This search uses Stillinger-Weber in LAMMPS to find out at which biaxial strain in the (11-20) plane the volume per atom of ZnCd2Se3 (P3m1) comes to 25.382 Å³, within 0.050 Å³. The available settings are limited to -1.5, -0.75, 0, +0.75 and +1.5 %.

The first run, at 0 %, gives 25.893 Å³. The value so far is too high. Since stretching a crystal usually gives it more volume, the next run uses −1.5 %, which gives 25.391 Å³. That falls within tolerance, which finishes the search in two runs.